**MgGeN2 (P3m1): the pressure required for a given maximum zone-centre phonon frequency without LO shift**

The pressure at which the maximum zone-centre phonon frequency without LO shift of MgGeN2 (P3m1) reaches 805 cm⁻¹, within 2 cm⁻¹, was determined by calculations with PET-OMat-S in UPET. Only 0, 2, 4, 6 and 8 GPa are available as settings for these runs.

The first run, at 0 GPa, gave 787 cm⁻¹. Since the first run already used an extreme setting and its value came out too low, the search could only continue in one direction. The next run was made at 4 GPa, which gave 805 cm⁻¹. With this result the target of 805 cm⁻¹ is reached within the tolerance, and the search was ended after two runs.